Finding the share of Zn replaced by Cd that gives ZnS (zinc blende) a chosen density

Using SevenNet-l3i5 in SevenNet 0.13.0, we search for the share of Zn replaced by Cd at which the density of ZnS (zinc blende) comes to 4.56 g/cm³, allowing a deviation of 0.03 g/cm³. The calculations cover only the settings 0, 25, 50, 75 and 100 %.

A first calculation at 75 % returns 4.49 g/cm³. We are below the target but cannot yet tell which way to move, so we calculate at 25 % as well. This gives 4.19 g/cm³.

The step takes us further from the target, so we reverse direction and calculate at 100 %. This gives 4.58 g/cm³. With 4.58 g/cm³ at 100 %, we reach the target. The search takes three runs in all. To reach exactly 4.56 g/cm³, interpolation between the runs suggests about 94.4 %.